# A search of crystals of three elements by formation energy

I used optB88-vdW in SIESTA to find which of 10 crystals of three elements reaches a formation energy of -1.660 eV/atom. The tolerance was 0.070 eV/atom, and each run covered one candidate.

The candidates and their known mean atomic mass:

| candidate | structure | mean atomic mass (u) |
|---|---|---|
| LiH2N | P4_2/ncm | 5.7 |
| TaWMo2 | P2/m | 139.2 |
| GaInN2 | R-3m | 53.1 |
| MgZnO2 | P3m1 | 30.4 |
| Ga2Ge2Te5 | P-3m1 | 102.5 |
| Ta3Nb4W | Pmmm | 137.3 |
| Al4CuRh | I422 | 45.7 |
| InAg9Bi2 | P-6m2 | 125.3 |
| NiIrGe | Pmn2_1 | 107.8 |
| MnBiS3 | C2/m | 72.0 |

Earlier results tell us something about crystals of three elements. When the mean atomic mass is higher, the formation energy is mostly higher too. I relied on that. The search began with InAg9Bi2. That gives 0.162 eV/atom. The value is too high. Next came MgZnO2, with a lower mean atomic mass of 30.4 u. That gives -2.356 eV/atom. From the last two runs, a linear estimate gives a mean atomic mass of roughly 56.6 u. GaInN2 has 53.1 u, the nearest of those left. The result is -0.066 eV/atom. A straight line through the last two results puts the target at a mean atomic mass of about 37.3 u. Al4CuRh comes nearest among those left, at 45.7 u. It gives -0.437 eV/atom. The short answer is that the search found nothing. In total it took four runs. Based on what we computed and on the search rule, the mean atomic mass we need lies between 30.4 u and 45.7 u. I went through the candidates we had not tried yet. None of them has a mean atomic mass in that range. The best we got was -2.356 eV/atom, for MgZnO2.